We want the strain along [0001] under uniaxial stress at which the volume per atom of ZrHfN2 (P-6m2) reaches 12.10 Å³, within 0.01 Å³. PBE calculations in VASP answer this. We can run the calculation only at 0, +1.2, +2.4 and +3.6 %.

We start at 0 %. The result is 11.91 Å³. Here stretching a crystal usually gives it more volume. Our result is too low, so +1.2 % is the sensible next step. It yields 12.00 Å³. A straight line through the last two runs reaches the target at about +2.5 %. The nearest available setting is +2.4 %. It gives 12.10 Å³. This lies within the tolerance of the target, so the search ends.